The hunt for a set minimum direct gap among crystals that contain fluorine

Calculations with PBEsol in ABINIT are made one candidate at a time, to find which of 13 crystals that contain fluorine has a minimum direct gap of 2.37 eV, within 0.20 eV.

The table below lists the volume per atom of each candidate, taken from earlier calculations.

```
candidate                  volume per atom (Å³)
KSnF3 (cubic perovskite)                   20.1
KF (rock salt)                             18.8
Cs2BrF (P4/mmm)                            38.9
MgAgF3 (cubic perovskite)                  12.0
K2BiSbF12 (Cmmm)                           17.6
NaMgF3 (Pnma)                              11.4
YH2F (P4/mmm)                              19.3
CaF2 (fluorite)                            13.3
InHF2 (P4/mmm)                             16.3
LiMgF3 (cubic perovskite)                  11.6
RbSnF3 (cubic perovskite)                  20.4
LiF (CsCl type)                             8.1
Rb2SnF6 (Fm-3m)                            18.9
```

For crystals that contain fluorine, earlier calculations suggest that the minimum direct gap is mostly smaller when the volume per atom is larger. The choice of candidates follows that trend.

A calculation for LiF opens the search and yields 8.39 eV. Above the target, then. Next in line is RbSnF3, chosen for its larger volume per atom of 20.4 Å³, and it gives 1.48 eV. The last two points suggest, along a straight line, a volume per atom near 18.8 Å³. Among those left, KF is closest at 18.8 Å³, and its result is 6.11 eV. Too high, then. Next is KSnF3, whose volume per atom of 20.1 Å³ is larger, and it yields 1.50 eV. Since the value is below the target, Rb2SnF6 follows, its volume per atom of 18.9 Å³ being smaller. It returns 5.61 eV. Since the value is above the target, YH2F follows, its volume per atom of 19.3 Å³ being larger. It returns 2.36 eV. This crystal fits, and the search ends here.